**Finding the pressure that gives ZrTiO4 (P2_12_12) a chosen density**

Which pressure gives ZrTiO4 (P2_12_12) a density of 5.25 g/cm³? The tolerance is 0.01 g/cm³. Runs with PBEsol in the unnamed code settle this. Runs are available only at the following settings: -2, -1, 0, 0.7 and 10 GPa.

A first calculation at -1 GPa yields 4.97 g/cm³. It is known that pressure raises the density. The value reached so far is too low. The next run therefore uses 0 GPa. Its result is 5.00 g/cm³. The last two runs define a straight line. It meets the target at about 8.33 GPa. At 10 GPa, the nearest setting, the value is 5.25 g/cm³. This value counts as a match for the target of 5.25 g/cm³. The search ends here.